**Selecting from crystals of four elements by effective electron mass**

For 11 crystals of four elements, the question is which one has an effective electron mass of 0.68 mₑ, give or take 0.02 mₑ. The effective electron mass of each candidate is calculated in turn with LDA in VASP. All structures were first relaxed with PBEsol, and these relaxed structures were used here.

Earlier calculations give the minimum direct gap for every candidate, as listed here.

| candidate | structure | minimum direct gap (eV) |
|---|---|---|
| Zn5CdTe5Se | P3m1 | 0.31 |
| LaLuSc2O6 | R32 | 3.69 |
| HfSi2SnO8 | I-4m2 | 2.84 |
| Na3AlSeC | Ima2 | 0.90 |
| GaCu2BSe4 | I-4 | 0.90 |
| Mg2ZrGeO6 | Pmm2 | 2.80 |
| LuYTa2O8 | C2 | 4.05 |
| Cs2AlCuCl6 | P-3m1 | 2.17 |
| Sr2ZrSnO6 | I4/m | 4.08 |
| ZrSi2Ge3N8 | Pm | 2.33 |
| Mg2ZrSiO6 | Pmm2 | 3.16 |

Among crystals of four elements, a larger minimum direct gap has mostly gone with a larger effective electron mass in earlier results, and the search uses this as a guide. For Cs2AlCuCl6, the first candidate, the result is 0.44 mₑ. With the result too low, HfSi2SnO8 follows, having a larger minimum direct gap of 2.84 eV. It gives 0.43 mₑ. The result for HfSi2SnO8 moved away from the target, against the rule of thumb, so minimum direct gap is not all that counts. The search goes on. Since the value is below the target, a candidate with a larger minimum direct gap is chosen: LuYTa2O8, at 4.05 eV. Its result is 1.40 mₑ. Following a straight line through the previous two results, a minimum direct gap of about 3.15 eV should hit the target. The candidate nearest to that is Mg2ZrSiO6 (3.16 eV), giving 0.41 mₑ. A linear estimate from the last two results gives a minimum direct gap of about 3.40 eV. With 3.69 eV, LaLuSc2O6 is the closest of the remaining crystals, and it yields 0.67 mₑ. This is the crystal that was looked for, so the search ends here.